# Strain normal to the plane of NbMoTeSe3 (P3m1) tuned by biaxial strain in the (0001) plane

Aim of this series: the biaxial strain in the (0001) plane giving NbMoTeSe3 (P3m1) a strain normal to the plane of -0.81 % within 0.08 %, found from runs with LDA in SIESTA 5.4.2. The runs were limited to -1.6, -0.8, +0.8 and +1.6 %. No other settings were possible.

Started at -1.6 %. Result: 0.83 %. So far the result was too high. It is known that a crystal that is stretched in a plane usually gets thinner across it. On that basis -0.8 % was chosen next. It gave 0.39 %. Fitting a straight line to the last two runs gave about +1.38 %. The closest setting on hand, +1.6 %, was run next and gave -0.78 %. The search ended here, since the result was inside the tolerance. Total: three runs.